# Finding the biaxial strain in the (001) plane that gives In2AsP (Pm) a chosen density

For In2AsP (Pm), the density is to reach 4.97 g/cm³, within 0.01 g/cm³. The biaxial strain in the (001) plane needed for this is found with r2SCAN calculations in VASP. Runs are available only at 0, +0.8, +1.6 and +2.4 %.

A first run is made at 0 %. The result is 5.15 g/cm³. The next run uses +0.8 % and gives 5.09 g/cm³. This choice follows from the last result, which was too high, and from the fact that stretching a crystal usually lowers its density. A straight line through the last two points crosses the target at about +2.40 %. The run at +2.4 %, the nearest setting, gives 4.97 g/cm³. That is within the tolerance, so no further run is needed.

For reference, the runs are listed below in the order in which they were made.

```
strain (%)  density (g/cm³)
0                      5.15
0.8                    5.09
2.4                    4.97
```